# Lattice parameter c of Zr4WSi5 (R-3m) as a function of pressure, and where it meets the target

We want to know at which pressure the lattice parameter c of Zr4WSi5 (R-3m) comes to 44.57 Å, give or take 0.03 Å. The calculations were done with MACE-MPA-0 in MACE. Keep in mind that we can run it at 0, 2, 4 and 6 GPa, and at no other setting.

At 0 GPa, the first calculation gave 44.94 Å. The value so far is too high. Since pressure usually shortens the lattice parameters, the next setting belongs on the side that corrects this, so I tried 2 GPa, which gives 44.75 Å. The linear estimate from the two latest runs is about 3.9 GPa. At 4 GPa, the nearest setting available, the result was 44.58 Å. That meets the target within the tolerance, so there was no need to go further. In all, the search used three runs.

I have collected all of these runs in the table below, kept in the order in which they were made.

```
pressure (GPa)  c (Å)
0               44.94
2               44.75
4               44.58
```